Density of Ba2ZrTiO6 (P4/mmm) as a function of biaxial strain in the (100) plane

Runs with rigid-ion Morse in LAMMPS are used to find the biaxial strain in the (100) plane at which Ba2ZrTiO6 (P4/mmm) reaches a density of 6.01 g/cm³. A deviation of up to 0.02 g/cm³ is accepted. Calculations can be done for -1, 0, +1 and +2 % and for no other setting.

The search begins with a run at 0 %, which gives 6.15 g/cm³. The current value is too high. The next setting follows from physics, because stretching a crystal usually lowers its density. We choose +2 %. It yields 5.98 g/cm³. Since the target falls between the results at 0 % and +2 %, +1 % comes next. There the value is 6.07 g/cm³. No setting meets the target. The results for the neighbours +1 % and +2 % bracket 6.01 g/cm³, but both miss the tolerance. The nearest is +2 %, at 5.98 g/cm³. Linear interpolation puts the target near +1.7 %.